Among 11 crystals of space group Cm, I looked for one with a band gap of 4.64 eV, within 0.10 eV. I calculated the band gap with PBE0@PBE in GPAW, one candidate at a time. The geometries were relaxed with PBEsol in a separate step before I ran these calculations.

Here are the candidates with their mean atomic mass, which I had before the search.

```
candidate     mean atomic mass (u)
Mg5HgTe5S                       83
ZrHfInTlO6                      68
AlIn2As2P                       73
Y2Tl2Te3S                      125
MgZnSi2O6                       24
TaNb5N10                        49
Mg3ZnS4                         33
MgZn2CdTe4                      97
KNO2                            21
GaAlN2                          31
Mg2Zn6TeSeS6                    52
```

The choice of candidates follows earlier results for crystals of space group Cm: there, those whose mean atomic mass is higher mostly have a band gap that is smaller.

I calculated Mg5HgTe5S first. The result was 2.97 eV. That is too low, so I moved to a crystal with a lower mean atomic mass: TaNb5N10, at 49 u. It gave 2.67 eV. With TaNb5N10 the value moved away from the target, which the rule of thumb did not predict. The mean atomic mass is not the whole story, and I continued. Since the result was too low, the next candidate needed a lower mean atomic mass. I chose KNO2, with 21 u, and got 5.25 eV. From a linear estimate through the last two results, the target lies near a mean atomic mass of 28 u. The closest remaining candidate is GaAlN2, at 31 u. It gave 4.98 eV. The value lies above the target, so I went on to Mg3ZnS4, whose mean atomic mass is higher (33 u). It gave 4.70 eV. Mg3ZnS4 gives 4.70 eV, close enough to 4.64 eV. In total I needed five runs.